# Screening films with (110) faces for a target electron affinity

The aim here is to find which of 12 films with (110) faces has an electron affinity of 1.202 eV within 0.070 eV, calculating the electron affinity with WC in SIESTA 5.4.2 for one candidate at a time. For each candidate, the mean nearest-neighbour distance is already known from previous calculations and is shown below.

```
candidate          crystal structure                    film  mean nearest-neighbour distance (Å)
CdO(110)                           –  9 Å, Cd at the surface                                 2.15
LiZnP(110)              half-Heusler                  10.2 Å                                 2.43
GaAs(110)                zinc blende                  16.1 Å                                 2.46
YVO4(110)                   I4_1/amd                   7.5 Å                                 1.81
InBi(110)                zinc blende                   9.7 Å                                 2.92
GaBi(110)                zinc blende                   4.6 Å                                 2.73
CdS(110)                 zinc blende                   8.3 Å                                 2.48
GaCuSe2(110)                   I-42d                   7.9 Å                                 2.39
Mg2Cd3O5(110)                      –  9 Å, Mg at the surface                                 2.05
SnS(110)                        Pnma                   5.6 Å                                 2.56
K2IBr(110)                    P4/mmm                   5.9 Å                                 3.36
ZnCu2GeSe2S2(110)             Pmn2_1                  10.0 Å                                 2.29
```

Earlier results for films with (110) faces show that those with a larger mean nearest-neighbour distance mostly have a smaller electron affinity, and this guided the choice of candidates.

1. Starting with GaCuSe2(110), the calculation yields 3.947 eV.
2. The value is too high, which points to a crystal with a larger mean nearest-neighbour distance, and K2IBr(110), whose mean nearest-neighbour distance is 3.36 Å, yields 1.221 eV.

This crystal meets the target within the tolerance and ends the search.